To find the biaxial strain in the (0001) plane at which IrMo3O8 (R-3) has a maximum atomic spin moment of 0.968 μB (within 0.004 μB), I ran a series of LDA calculations with VASP 6.6.1. Before these calculations, all structures had been relaxed with PBE. The calculations can only be done at -2.4, -1.6, -0.8 and 0 %, not at values in between.

At 0 %, the first result is 0.976 μB. The first run used the setting at the very end of the range, and its result was too high, so the search continued with the settings on the only side left, beginning with -1.6 %. It gave 0.927 μB. With the target bracketed by -1.6 % and 0 %, a run at -0.8 % between them comes out at 0.955 μB. No available setting hits the target. The neighbouring settings -0.8 % and 0 % bracket 0.968 μB, yet both miss it by more than the tolerance, with 0 % coming closest at 0.976 μB. Interpolating linearly between them puts the target at roughly -0.30 %.

All of the runs mentioned so far are collected below, in the order in which they were made.

```
strain (%)  max. spin moment of an atom (μB)
0                                      0.976
-1.6                                   0.927
-0.8                                   0.955
```